Among 12 crystals of three elements, which one reaches a linear thermal expansion coefficient at 300 K of 40.0 ×10⁻⁶/K within 2.0 ×10⁻⁶/K? PBEsol calculations in Quantum ESPRESSO 7.5 test one candidate at a time. From earlier calculations, the candidates have the following values of Debye temperature:

| candidate | structure | elastic Debye temperature (K) |
|---|---|---|
| ScHfB4 | Pmmm | 849.2 |
| ScGaN2 | P3m1 | 506.4 |
| GaInN2 | I-42d | 471.3 |
| SnPb3Te4 | Pm-3m | 194.9 |
| Sr2SeS | P4/mmm | 297.4 |
| Cs3BrCl2 | P-3m1 | 152.5 |
| SrPb3Se4 | Pm-3m | 207.8 |
| Zr2CO | R-3m | 596.6 |
| ScGaCu2 | Heusler | 348.6 |
| Na4Br3Cl | Pm-3m | 231.4 |
| ZrSiS | P4/nmm | 563.1 |
| LiMgN | half-Heusler | 888.4 |

The search is guided by a trend seen in earlier results for crystals of three elements: where the Debye temperature is higher, the linear thermal expansion coefficient at 300 K is mostly smaller.

For the first candidate, LiMgN, the linear thermal expansion coefficient at 300 K comes out as 13.2 ×10⁻⁶/K.

The value is too low. With a lower Debye temperature of 471.3 K, GaInN2 is next and gives 3.7 ×10⁻⁶/K.

For GaInN2, the result moved the wrong way. The Debye temperature is therefore not the only guide. To raise the result, a crystal with a lower Debye temperature is taken: Cs3BrCl2 (152.5 K). Its result is 51.4 ×10⁻⁶/K.

A straight line through the last two results puts the target at a Debye temperature of about 228.7 K. Of the crystals left, Na4Br3Cl comes nearest (231.4 K) and gives 41.4 ×10⁻⁶/K.

Its result meets the target of 40.0 ×10⁻⁶/K within the tolerance, and the search among the crystals ends.